**Which biaxial strain in the (001) plane gives Ga2O3 (C2/m) the mean nearest-neighbour distance I wanted**

Here the goal is a mean nearest-neighbour distance of 1.891 Å for Ga2O3 (C2/m), to within 0.001 Å, by adjusting the biaxial strain in the (001) plane. I did the calculations with GFN1-xTB in tblite. Keep in mind that I can only compute at 0, +1.2, +2.4 and +3.6 %.

My first run was at +2.4 %, which gives 1.893 Å.

At this point the value is too high. Since stretching a crystal usually moves its atoms apart, I moved to +1.2 %, which gave 1.887 Å. I ended up bracketing 1.891 Å between +1.2 % and +2.4 %. These are adjacent settings and neither gets within the tolerance. Of the two, +2.4 % comes closest at 1.893 Å, and linear interpolation puts the target at about +2.0 %.